## Finding the pressure that gives Si3Ge4Pb2C (R3m) a desired lattice parameter c

Here the question is at which pressure the lattice parameter c of Si3Ge4Pb2C (R3m) comes to 49.920 Å (within 0.040 Å). Calculations with PBEsol in SIESTA provide the answer. Runs are available at 0, 1.5, 3 and 4.5 GPa and at no other settings.

A first run at 0 GPa returns 50.560 Å. The value so far is too high. Since pressure usually shortens the lattice parameters, the next run moved to 1.5 GPa, which gave 50.233 Å. A straight line through the last two runs reaches the target at about 2.9 GPa. The nearest available setting is 3 GPa, which gives 49.942 Å. At 3 GPa we obtain 49.942 Å, close enough to 49.920 Å, and the search ends after three runs.